Using MACE at the MACE-MPA-0 level, I search for the biaxial strain in the (100) plane that brings the volume per atom of Ta2ZnO6 (P4_2/mnm) to 11.940 Å³, with a tolerance of 0.007 Å³. The settings available to me were 0, +0.5, +1 and +1.5 %, and I have no results in between.

A first calculation at 0 % results in 11.888 Å³. At this point my result was too low. It is known that stretching a crystal usually gives it more volume, so the next setting I chose was +0.5 %, and it yielded 11.937 Å³. This is close enough to 11.940 Å³ to meet the tolerance, and I stopped there.